I have 9 crystals that contain sulfur to choose from and want one with a density of 6.9 g/cm³, within 0.1 g/cm³. The density is calculated with PBEsol in VASP, candidate by candidate.

The table below gives the mean atomic mass of each candidate, which is known in advance.

| candidate | structure | mean atomic mass (u) |
|---|---|---|
| Zn3HgTe3S | P3m1 | 101.4 |
| Sn5Pb5Te4S6 | Cm | 116.6 |
| Ba2CdS3 | Pnma | 80.5 |
| MnCoS2 | R-3m | 44.5 |
| Cu2HgGeS4 | I-4 | 66.1 |
| BaMo6S8 | R-3 | 64.6 |
| Mg2TeS | Pmn2_1 | 52.1 |
| TiSnS4 | Cmmm | 49.1 |
| MgZn3SeS3 | Cm | 49.4 |

Among crystals that contain sulfur, a higher mean atomic mass mostly goes with a higher density, as earlier results show. This tells me which candidate to try.

1. First I calculate Zn3HgTe3S, which gives 6.2 g/cm³.
2. To bring the value up, I go to a crystal with a higher mean atomic mass: Sn5Pb5Te4S6 (116.6 u). It gives 6.9 g/cm³.

This crystal meets the requirement, so no further candidates need to be checked.